Biaxial strain in the (010) plane and the minimum direct gap of SeS2 (C2)

For SeS2 (C2), the biaxial strain in the (010) plane is sought that gives a minimum direct gap of 1.278 eV to within 0.020 eV. Each setting is evaluated with PBE+D3(BJ) in CP2K. Runs can be carried out at -2, -1, 0, +1 and +2 %, and at no other settings.

The first run, at 0 %, gives 1.398 eV. The value is too high. Since one run alone does not indicate the direction, a second calculation follows at -2 %, yielding 1.615 eV. The last two runs, joined by a straight line, point to roughly +1.1 %. Since +1 % is the nearest setting available, it is calculated next and gives 1.276 eV. With this value inside the tolerance, no further runs are needed.

The following table collects every run described in this article, arranged in the sequence in which it was performed.

```
strain (%)	minimum direct gap (eV)
0	1.398
-2	1.615
1	1.276
```